The mean nearest-neighbour distance of GaIn6As7 (R3m) depends on the biaxial strain in the (0001) plane, and PET-MAD-S 1.6 runs in UPET are used to find where it reaches 2.611 Å, within 0.001 Å. Runs are available only at the following settings: -0.5, 0, +0.5 and +1 %.

At 0 %, the first run yields 2.599 Å.

+0.5 % is chosen next because the value is too low and stretching a crystal usually moves its atoms apart. The calculation returns 2.605 Å.

The last two runs define a straight line that meets the target at about +1.00 %. The nearest possible setting, +1 %, yields 2.611 Å.

That lies within the tolerance, which ends the search.

Each run mentioned so far is listed below, ordered by the time it was made.

| strain (%) | mean nearest-neighbour distance (Å) |
|---|---|
| 0 | 2.599 |
| 0.5 | 2.605 |
| 1 | 2.611 |